### A search through crystals of two elements for a wanted density

Which of 13 crystals of two elements has a density of 4.504 g/cm³, within 0.200 g/cm³? To answer this, the density was calculated one candidate at a time using r2SCAN+D3(BJ) in VASP 6.6.1.

The following table gives the mean atomic mass of each candidate, which was known before the search.

```
candidate         mean atomic mass (u)
HfCl3 (P6_3/mcm)                  71.2
CaB6 (Pm-3m)                      15.0
HgCl (I4/mmm)                    118.0
AlTe (R-3m)                       77.3
TiSe2 (Pa-3)                      68.6
BiBr3 (P2_1/c)                   112.2
LaN (rock salt)                   76.5
SiP (Cmc2_1)                      29.5
CdI2 (P6_3mc)                    122.1
Te2C (Pa-3)                       89.1
NbS3 (P-1)                        47.3
SnS2 (Fd-3m)                      60.9
In2O (Pn-3m)                      81.9
```

Among crystals of two elements, previous results suggest that when the mean atomic mass is higher, the density is mostly higher too, so this relation was used to select candidates.

Starting with HgCl, the density comes out as 7.194 g/cm³.

The value is above the target, so the search moves to a candidate with a lower mean atomic mass. This is SnS2, whose mean atomic mass is 60.9 u, and it gives 4.380 g/cm³.

That is within the tolerance, which identifies this crystal as the one being searched for.